Task: find the pressure at which the volume per atom of Pt2Si (I4/mmm) reaches 15.204 Å³, within 0.020 Å³. Calculations with PBEsol in VASP answer this. The available settings are 0, 1.5, 3 and 6 GPa, and nothing in between can be run.

Starting at 0 GPa yields 15.305 Å³. Current value: too high. It is known that pressure lowers the volume per atom. Accordingly, 1.5 GPa comes next and gives 15.206 Å³. That is within the tolerance of the target, so the search ends.